We search 12 crystals that contain sodium for one with a density of 3.122 g/cm³ to within 0.100 g/cm³, running CHGNet 0.3.0 calculations in the chgnet package one candidate at a time. Below, each candidate is listed with its mean atomic mass, which we already know.

| candidate | mean atomic mass (u) |
|---|---|
| NaScO2 (R-3m) | 25.0 |
| NaF (rock salt) | 21.0 |
| NaSi2N3 (Cmc2_1) | 20.2 |
| Na2Be2O3 (P2_1/c) | 16.0 |
| BaNaNbBiO6 (F-43m) | 55.8 |
| NaInO2 (R-3m) | 42.5 |
| Na2CoF6 (Fm-3m) | 24.3 |
| NaFeO2 (R-3m) | 27.7 |
| Na4AgCl5 (Immm) | 37.7 |
| NaScHf2O6 (I-42m) | 52.1 |
| NaCl (rock salt) | 29.2 |
| NaNbO3 (R-3) | 32.8 |

In earlier results for crystals that contain sodium, mean atomic mass and density mostly rise together: a higher mean atomic mass tends to mean a higher density.

Our first calculation is for NaInO2, and it gives a density of 5.473 g/cm³. We need to come down, so we try a lower mean atomic mass: NaF at 21.0 u, which gives 2.682 g/cm³. Linear estimate from the last two results: a mean atomic mass of about 24.4 u. The nearest remaining candidate is Na2CoF6, with 24.3 u, and it gives 3.153 g/cm³. That matches the target of 3.122 g/cm³, so this is the crystal we were looking for, found after three runs.